The question was at which biaxial strain in the (11-20) plane the in-plane stress of Al3GaO6 (R3) reaches 6.747 GPa, within 0.700 GPa. We answered it with PBEsol calculations in VASP. Calculations could be set up at -1.5, -0.75, +0.75 and +1.5 % and at no other settings.

Starting at +0.75 %, we obtained 3.408 GPa. Because more stretching needs more tensile stress and the last result was too low, the next setting followed directly: +1.5 %. Its run gave 6.605 GPa. The value was within the tolerance, so we stopped after two runs.